Here the question is which of 9 crystals that contain aluminium reaches a maximum zone-centre phonon frequency without LO shift of 281.16 cm⁻¹, give or take 20.00 cm⁻¹. The maximum zone-centre phonon frequency without LO shift is computed for one candidate at a time, with MACE-MPA-0 in MACE.

The following table collects the mean nearest-neighbour distance of the candidates, as obtained in earlier calculations.

| candidate | mean nearest-neighbour distance (Å) |
|---|---|
| Al2GaCu2 (P3m1) | 2.475 |
| NbAl2Ru3 (P4/mmm) | 2.649 |
| YScAl2O6 (R32) | 1.948 |
| MgNbAl2O6 (R32) | 1.914 |
| AlCu5Hg2 (I4/mmm) | 2.603 |
| HfAlNi6 (P4/mmm) | 2.527 |
| Ti3Al2Co2 (C2/m) | 2.510 |
| Al4Ga3As7 (R3m) | 2.477 |
| BaHfAl2O6 (P2_1/m) | 1.881 |

The choice is guided by earlier results for crystals that contain aluminium, in which a larger mean nearest-neighbour distance mostly goes with a lower maximum zone-centre phonon frequency without LO shift.

First, MgNbAl2O6 is calculated, with a result of 743.46 cm⁻¹.

The result lies above the target, so we pick HfAlNi6, whose mean nearest-neighbour distance of 2.527 Å is larger. Its result is 288.02 cm⁻¹.

HfAlNi6 meets the target with 288.02 cm⁻¹, after two runs.